## Finding the biaxial strain in the (110) plane that gives Cs3TaO8 (I-42m) the wanted band gap

Here's the question: at which biaxial strain in the (110) plane does the band gap of Cs3TaO8 (I-42m) reach 3.799 eV, to within 0.008 eV? We answer it with r2SCAN calculations in VASP 6.6.1. Our options for the calculation are -1.5, 0, +1.5 and +3 %. Any answer has to be one of these.

Starting with 0 %, the result is 3.764 eV.

Since the value is below the target and one run doesn't show the direction, we add a second run at +1.5 %, which gives 3.701 eV.

A straight line through the last two runs hits the target at about -0.8 %. The nearest available setting is -1.5 %, and there we get 3.803 eV.

Here the result is inside the tolerance, and the search is done after three runs.

All the runs just described are collected below, in the order they were carried out.

```
strain (%)  band gap (eV)
0                   3.764
1.5                 3.701
-1.5                3.803
```